This search looks for the number of layers that brings the electron affinity of PbO (P4/nmm) to 2.551 eV, with a tolerance of 0.030 eV, using rVV10 calculations run in VASP. The calculations are restricted to the following settings: 1, 2, 3 and 4 layers.

We begin at 1 layer, which yields 2.286 eV.

The starting setting was at one end of the range, and the value it produced is too low. This leaves only settings on one side to try. We therefore continue with 2 layers, which yields 2.567 eV.

This lies within the tolerance, which completes the search.